The question is which strain along [100] under uniaxial stress brings the volume per atom of Ga3In2SbAs4 (I-4m2) to 26.16 Å³, within 0.02 Å³. Calculations with r2SCAN in VASP answer it. The set of possible settings is limited to -1, 0, +1 and +2 %.

Starting at −1 % yields 26.02 Å³. So far the result is too low. Since stretching a crystal usually gives it more volume, the next setting is +1 %. It gave 26.29 Å³.

A straight line through the last two results points to roughly 0.0 %. The next run uses 0 %, the nearest setting. It yields 26.15 Å³. This matches the target within the tolerance. The search ends here.

Run log, in order of execution:

```
strain (%)	volume per atom (Å³)
-1	26.02
1	26.29
0	26.15
```